### Searching crystals of space group Amm2 that contain tungsten for a chosen degree of spin polarisation near the Fermi level

Among 11 crystals of space group Amm2 that contain tungsten, we look for one with a degree of spin polarisation near the Fermi level of 10 %, to within 1 %. Each candidate is calculated in turn with PBEsol, using VASP.

The table below gives the mean nearest-neighbour distance of the candidates, as found in earlier calculations.

```
candidate  mean nearest-neighbour distance (Å)
CrW2As2C                                  2.31
Co5RhW2                                   2.49
Co3Ir3W2                                  2.56
MnWB2                                     2.03
Co4Ir2WMo                                 2.54
NbCo4Ir2W                                 2.54
Co5IrWMo                                  2.49
Co3Rh3W2                                  2.55
CrW2CO2                                   2.15
TaCo4Ir2W                                 2.54
Nb2CrWN4                                  2.14
```

For crystals of space group Amm2 that contain tungsten, earlier results suggest that where the mean nearest-neighbour distance is larger, the degree of spin polarisation near the Fermi level is mostly lower. That points us toward the next candidate.

First we calculate Co3Rh3W2 and obtain 8 %.

Too low. The next candidate, Co4Ir2WMo, has a smaller mean nearest-neighbour distance of 2.54 Å and gives 8 %.

We are below the target, so we move to a smaller mean nearest-neighbour distance and take Co5RhW2 (2.49 Å). The result is 10 %.

This is the crystal we were looking for, and the search ends here.